# Which share of Mg replaced by Ca gives the target maximum zone-centre vibration frequency in Mg2Ge (antifluorite)

Aim: find the share of Mg replaced by Ca at which Mg2Ge (antifluorite) has a maximum zone-centre vibration frequency of 276.97 cm⁻¹, within 4.00 cm⁻¹. Method: PBEsol, run in VASP. Runs are possible only at 0, 12.5, 50, 75 and 100 %.

The first run, at 12.5 %, gives 310.67 cm⁻¹.

That is too high, and one run does not show which way to go. A second run at 75 % gives 244.02 cm⁻¹.

On a linear estimate the target lies at about 44 %. The nearest setting that can be used is 50 %. It gives 276.99 cm⁻¹.

The result is within the tolerance. The search is complete after three runs.